Using UPET 0.3.1 with PET-OMat-S, the density is calculated for one candidate at a time, to find which of 10 crystals of three elements has a value of 9.45 g/cm³, within 0.20 g/cm³.

The mean atomic mass of each candidate is already known and is listed in the table below.

```
candidate   structure  mean atomic mass (u)
Mg2ScTa          Pmm2                 68.63
Ti2TaC3          Immm                 52.12
Co2NiRu            Cm                 69.41
Al7InP8         P-3m1                 34.47
Ni2Mo3Si10     I4/mmm                 45.74
HgPd2Se3        P-3m1                108.39
ZrInIr4         F-43m                162.49
SnPbO3            R3m                 74.78
Co2Ni3Cu2          Cm                 60.15
LaAuGe         P6_3mc                136.17
```

Previous results for crystals of three elements indicate that the density is mostly higher where the mean atomic mass is higher. This relation guided the search.

The first calculation is for Ti2TaC3 and gives 8.20 g/cm³. The result lies below the target, so Mg2ScTa is tried next, as its mean atomic mass is higher (68.63 u). It gives 5.47 g/cm³. The result for Mg2ScTa moved away from the target, against the rule of thumb, so the mean atomic mass is not all that counts. The search goes on from here. Since the result is below the target, a crystal with a higher mean atomic mass is chosen next. This is HgPd2Se3, whose mean atomic mass is 108.39 u, and it gives 8.19 g/cm³. The last two results give a straight line. The target lies at a mean atomic mass of about 126.81 u. Of the candidates left, LaAuGe is closest (136.17 u). It gives 9.41 g/cm³. Since this lies within the tolerance, this crystal is the one being searched for.